Calculations with the unnamed plane-wave code at the HSE06 level were carried out candidate by candidate to find which of 14 crystals that contain indium has a minimum direct gap of 1.174 eV within 0.100 eV. The geometries were taken from earlier relaxations performed with PBEsol. The following table lists the mean atomic mass, already known, for each of the candidates.

```json
[
  {"candidate": "Al2GaInN4 (P-42m)", "mean atomic mass (u)": 36.82},
  {"candidate": "InTlTe2 (I4/mcm)", "mean atomic mass (u)": 143.60},
  {"candidate": "InAlSb2 (P3m1)", "mean atomic mass (u)": 96.33},
  {"candidate": "In2O3 (R-3c)", "mean atomic mass (u)": 55.53},
  {"candidate": "In2O3 (Pbcn)", "mean atomic mass (u)": 55.53},
  {"candidate": "InCuSe2 (I-42d)", "mean atomic mass (u)": 84.08},
  {"candidate": "Al5In3N8 (Pm)", "mean atomic mass (u)": 36.96},
  {"candidate": "AlIn5Sb6 (P3m1)", "mean atomic mass (u)": 110.97},
  {"candidate": "GaInSbP (R3m)", "mean atomic mass (u)": 84.32},
  {"candidate": "Y3Sc4InN8 (Pmmm)", "mean atomic mass (u)": 42.09},
  {"candidate": "GaIn4P5 (R3m)", "mean atomic mass (u)": 68.39},
  {"candidate": "Sc5InN6 (C2/m)", "mean atomic mass (u)": 35.30},
  {"candidate": "AlInSbAs (P3m1)", "mean atomic mass (u)": 84.62},
  {"candidate": "AlInO3 (R3c)", "mean atomic mass (u)": 37.96}
]
```

Since earlier results for crystals that contain indium show that a higher mean atomic mass mostly goes with a smaller minimum direct gap, the candidates are chosen with this in mind.

1. The first candidate is Sc5InN6, with a calculated minimum direct gap of 1.562 eV.
2. With the result above the target, we turned to Y3Sc4InN8, whose mean atomic mass of 42.09 u is higher, and found 1.244 eV.

This matches the target of 1.174 eV within the tolerance, so this crystal is the one in question.